# Finding the biaxial strain in the (010) plane at which In3Pd5 (Pbam) reaches a chosen volume per atom

Calculations with PBE in VASP are used to find out which biaxial strain in the (010) plane brings the volume per atom of In3Pd5 (Pbam) to 17.15 Å³, to within 0.02 Å³. No settings other than -1, -0.5, 0, +0.5 and +1 % can be used in the calculations.

Starting at 0 %, the calculated value is 17.27 Å³. At this stage the value is too high. Since stretching a crystal usually gives it more volume, the search moved to -1 %, and the calculation there gave 17.10 Å³. From the last two runs, a straight line would reach the target near -0.71 %. Since the nearest available setting is -0.5 %, the next run uses it and gives 17.18 Å³. No setting gives a result within the tolerance. The settings -1 % and -0.5 % are next to each other, and the target of 17.15 Å³ falls between their results. Of the two, -0.5 % comes closest with 17.18 Å³, and a linear interpolation places the target at roughly -0.69 %.